# Finding the biaxial strain in the (0001) plane that gives Te (P3_121) a chosen strain normal to the plane

What biaxial strain in the (0001) plane gives Te (P3_121) a strain normal to the plane of 0.701 %, within 0.100 %? PBE calculations in the unnamed plane-wave code provide the answer. The choice is limited to -2, -1, +1 and +2 %, since runs are possible only there.

The first result, at −2 %, is 1.304 %. +1 % comes next and gives −0.596 %. It was chosen because the value so far is too high and a crystal that is stretched in a plane usually gets thinner across it. By a straight line through the last two points the target lies at about −1.0 %. The run at −1 %, nearest to it, gives 0.646 %. That is close enough to 0.701 %. The search needed three runs in all.